**Searching crystals of space group C2/c that contain oxygen for a target band gap**

The target is a band gap of 1.01 eV, with a tolerance of 0.20 eV. There are 12 crystals of space group C2/c that contain oxygen to choose from. Each band gap comes from a PBE calculation in the unnamed code. The following values of the formation energy were calculated earlier. There is one per candidate.

```
candidate,formation energy (eV/atom)
CaAl4O7,-3.034
ScNbO4,-3.036
NaBiO2,-1.352
AgBiO2,-0.682
ScTaO4,-3.124
Li2PdO2,-1.066
Na2LiAgO2,-1.026
Ru2O3,-0.742
Li2WO3,-1.957
BaCuAgO2,-1.257
AgAsO3,-0.816
NaLiAg2O2,-0.847
```

Earlier results for crystals of space group C2/c that contain oxygen show a trend. Those with a higher formation energy mostly have a smaller band gap. This trend guides the choice of candidates.

The search starts with Na2LiAgO2. The result is 1.66 eV. The value exceeds the target. The search moves to a higher formation energy. Ru2O3 has -0.742 eV/atom and gives 0.00 eV. A straight line through the last two results puts the target at a formation energy of about -0.915 eV/atom. Of the crystals left, NaLiAg2O2 comes nearest, with -0.847 eV/atom. It gives 1.08 eV. This crystal reaches 1.01 eV within the tolerance. The search stops here.